### Dependence of the volume per atom of NaZn2TlF6 (Pmm2) on pressure

This section determines the pressure at which the volume per atom of NaZn2TlF6 (Pmm2) reaches 12.908 Å³, within 0.050 Å³, using WC calculations in GPAW. Calculations are available only at the settings 0, 2.5, 5 and 7.5 GPa.

The first run, at 0 GPa, gives 13.339 Å³. It is known that pressure lowers the volume per atom. As the result so far is too high, the search moves to 5 GPa, where the value is 12.607 Å³.

Following a straight line through the two latest results leads to about 2.9 GPa. The nearest setting, 2.5 GPa, produces 12.940 Å³. This value lies within the tolerance of the target, so the search stops here.

The runs are summarized below in the sequence in which they were made.

| pressure (GPa) | volume per atom (Å³) |
|---|---|
| 0 | 13.339 |
| 5 | 12.607 |
| 2.5 | 12.940 |